## A search over the strain along [001] under uniaxial stress for a chosen band gap of AlHO2 (Pa-3)

At which strain along [001] under uniaxial stress does the band gap of AlHO2 (Pa-3) reach 6.251 eV, within 0.010 eV? We answer this with a series of r2SCAN calculations in VASP. Runs were possible at 0, +0.8, +1.6 and +2.4 % and at no other settings, which limits the question to these points.

Starting at 0 %, the calculation returns 6.496 eV.

With the first run at a limit of the range and its value too high, the search could move in one direction only. It turned next to +0.8 %, and the result was 6.418 eV.

Drawing a straight line through the last two results places the target near +2.51 %. The run at +2.4 %, the nearest possible setting, gives 6.258 eV.

This lies within the tolerance, so the search ends here.

The following table summarizes each of the runs described above, listed in the order they were made.

```
strain (%)  band gap (eV)
0                   6.496
0.8                 6.418
2.4                 6.258
```